The question is which strain along [1-100] under uniaxial stress gives NbMoS4 (P-6m2) a uniaxial stress of -1.992 GPa, within a tolerance of 0.200 GPa. Each step is a calculation with LDA, carried out in the unnamed code. Because runs can only be performed at -1, -0.5, +0.5 and +1 %, the question comes down to choosing among these settings.

A first calculation at +1 % yields 1.974 GPa. So far the result is too high. Physics offers a guide here: more stretching needs more tensile stress. Following that hint, the next run uses +0.5 % and yields 1.034 GPa. A linear estimate from the last two runs points to roughly -1.11 %, so the next run uses the nearest available setting, -1 %, and yields -1.887 GPa. That is within the tolerance, so the search ends there, after three runs.

The following table brings all of the runs together, keeping the order in which they were done.

```
strain (%)  uniaxial stress (GPa)
1                           1.974
0.5                         1.034
-1                         -1.887
```